Target: in-plane stress of GeC (rock salt) equal to -11.47 GPa (tolerance 1.00 GPa). Varied: biaxial strain in the (001) plane. Method: PBEsol, GPAW. The permitted settings are -3, -1.5, +1.5 and +3 %. No other values can be requested.

The first run, at +1.5 %, gives 4.74 GPa.

-3 % is chosen next. The value so far is too high, and more stretching needs more tensile stress. The run with -3 % gives -11.25 GPa. This is within the tolerance, and the search ends.